Our aim is to tune the biaxial strain in the (0001) plane until the minimum direct gap of MoTe2 (P6_3/mmc) equals 1.43 eV within 0.01 eV, with every step computed using GLLB-SC in GPAW. Before these calculations, the crystal structures had been relaxed with a different method, namely rev-vdW-DF2. A run is possible at each of -1.5, -0.75, 0, +0.75 and +1.5 %, and these are the only settings we can use.

We begin at 0 %, where the calculation yields 1.37 eV. The value so far lies below the target. Since one run cannot show the direction to go, we try -1.5 % next and obtain 1.48 eV. A straight line through the last two runs reaches the target at about -0.82 %. The nearest available setting is -0.75 %, and there the result is 1.42 eV. This meets the target of 1.43 eV within the tolerance, and so the search is finished.